# Matching a desired volume per atom across crystals that contain sodium

To find a crystal among 15 crystals that contain sodium with a volume per atom of 28.318 Å³ (within 1.000 Å³), candidates were calculated one after another at the r2SCAN level using VASP.

The previously known mean atomic masses of the candidates are collected in the following table.

| candidate | mean atomic mass (u) |
|---|---|
| Na2GaCd (P6_3/mmc) | 57.0 |
| NaHF2 (R-3m) | 15.5 |
| NaCl (P6_3/mmc) | 29.2 |
| NaSrBr3 (cubic perovskite) | 70.1 |
| NaCdCl3 (cubic perovskite) | 48.4 |
| NaSnH3 (cubic perovskite) | 28.9 |
| NaMgI3 (cubic perovskite) | 85.6 |
| NaBH4 (P-42_1c) | 6.3 |
| NaCl (NiAs type) | 29.2 |
| Na2S (antifluorite) | 26.0 |
| NaF (rock salt) | 21.0 |
| Na4MgSn (F-43m) | 39.2 |
| Rb2NaScF6 (Fm-3m) | 35.3 |
| NaH (rock salt) | 12.0 |
| NaH (NiAs type) | 12.0 |

For crystals that contain sodium, earlier results indicate that the volume per atom is mostly larger where the mean atomic mass is higher. We use this to guide the choice. We began with NaBH4, whose volume per atom comes out as 8.837 Å³. Being too low, this led us to a candidate with a higher mean atomic mass, namely NaCdCl3 (48.4 u), for which the calculation gives 27.595 Å³. This matches the target of 28.318 Å³ within the tolerance, so this crystal is the one in question.